# The effective electron mass of crystals that contain yttrium and the search for a prescribed value

The following question is considered: which of 11 crystals that contain yttrium has an effective electron mass of 0.256 mₑ, within 0.020 mₑ? The effective electron mass is obtained with PBEsol in VASP 6.6.1, one candidate after another.

The table below lists the band gap of the candidates, as obtained in earlier calculations.

| candidate | band gap (eV) |
|---|---|
| LaLuYScO6 (R3) | 3.9 |
| Y2Sc4AlGaN8 (Cmmm) | 0.4 |
| Y2AsPO8 (I-4m2) | 4.2 |
| YSc3AlInN6 (Cm) | 0.8 |
| YPtSb (half-Heusler) | 0.4 |
| YScGa2N4 (R3m) | 0.6 |
| YScAl2O6 (P4/mmm) | 1.8 |
| LaYGe2O7 (C2) | 3.9 |
| Y2Sc3Al2InN8 (Pm) | 0.7 |
| KYSn2O6 (Amm2) | 1.4 |
| YScAl3N5 (Imm2) | 0.9 |

Earlier results for crystals that contain yttrium show that those with a larger band gap mostly have a larger effective electron mass. This is used to guide the choice of candidates.

1. As the first candidate, YScGa2N4 is taken. Its effective electron mass comes out as 0.312 mₑ.
2. A crystal with a smaller band gap is needed because the last value is too high. The choice falls on Y2Sc4AlGaN8 (band gap 0.4 eV), which gives 0.255 mₑ.

Since this value lies within the tolerance, the crystal is identified as the one that was sought, two runs having been made in all.